Searching among crystals of the NiAs type for a given phonon-limited resistivity at 300 K

To find a phonon-limited resistivity at 300 K of 14 μΩ cm, within 1 μΩ cm, among 12 crystals of the NiAs type, we calculate the phonon-limited resistivity at 300 K of single candidates in turn, with PBEsol in the unnamed plane-wave code. The Drude plasma energy of each candidate is known from earlier calculations and is listed below.

| candidate | Drude plasma energy (eV) |
|---|---|
| NiSe | 5.338 |
| IrSn | 6.282 |
| PdSn | 7.318 |
| PdSb | 6.770 |
| ZrTe | 2.688 |
| NbS | 6.317 |
| NiSn | 7.022 |
| ScS | 4.028 |
| PtSn | 7.285 |
| RhTe | 5.829 |
| LaI | 2.984 |
| NbRh | 5.521 |

For crystals of the NiAs type, earlier results suggest that Drude plasma energy and phonon-limited resistivity at 300 K mostly move in opposite directions. A candidate with a higher Drude plasma energy is therefore likely to have a lower phonon-limited resistivity at 300 K, and we choose accordingly.

1. We begin with NiSe, for which the calculation gives 26 μΩ cm.
2. This is too high, so we turn to a crystal with a higher Drude plasma energy: PdSn, whose Drude plasma energy is 7.318 eV. It gives 11 μΩ cm.
3. A straight line through the last two results puts the target at a Drude plasma energy of about 6.922 eV. Among the crystals left, NiSn comes nearest, with 7.022 eV, and it gives 6 μΩ cm.
4. For NiSn, the result went the wrong way despite the rule of thumb. Clearly the Drude plasma energy does not decide everything, and the search goes on. Since we are below the target, we choose a crystal with a lower Drude plasma energy. RhTe, at 5.829 eV, gives 22 μΩ cm.
5. A linear estimate from the last two results points to a Drude plasma energy of about 6.425 eV. Of those left, NbS is nearest at 6.317 eV. It gives 34 μΩ cm.
6. Here the rule of thumb fails: the result for NbS moved away from the target. The Drude plasma energy alone does not fix the outcome, and we keep searching. Since we are above the target, we choose a crystal with a higher Drude plasma energy. PdSb, at 6.770 eV, gives 14 μΩ cm.

This crystal meets the requirement, which completes the search.